For GaCo (CsCl type), the pressure required to bring the Fermi velocity to 2.72 ×10⁵ m/s, within 0.01 ×10⁵ m/s, was established by a series of WC calculations with GPAW 26.7.0. The available settings are restricted to 0, 5, 10, 15 and 20 GPa.

The first calculation, performed at 0 GPa, yielded 2.60 ×10⁵ m/s.

The first run was performed at an end of the range of settings and fell short of the target. The remaining candidates therefore lay on one side only, and the calculation was repeated with 10 GPa, giving 2.72 ×10⁵ m/s. The target of 2.72 ×10⁵ m/s is thus met within the tolerance, and the search was concluded after two runs.